**Determination of the share of Ta replaced by Nb at which Ta2O5 (Pmmn) attains a given lattice parameter a**

The lattice parameter a of Ta2O5 (Pmmn) is to be brought to 3.838 Å, with a tolerance of 0.001 Å, by varying the share of Ta replaced by Nb. All values are obtained from PBEsol calculations in the unnamed plane-wave code. It is assumed that runs are possible at 0, 25, 50, 75 and 100 % and at no other settings.

First, the calculation is carried out at 100 %. The result is 3.819 Å. A result that is too low was obtained at the extreme setting used first. Hence only the settings on the remaining side need be considered. With 75 %, the value 3.825 Å is found. A straight line through the last two runs reaches the target at about 21 %. The nearest available setting is 25 %, which gives 3.834 Å. If the last two points are joined by a straight line, the target is met at roughly 3 %. At 0 %, the nearest setting that can be used, the result is 3.838 Å. The target of 3.838 Å is thus met within the tolerance, and the search is complete after four runs.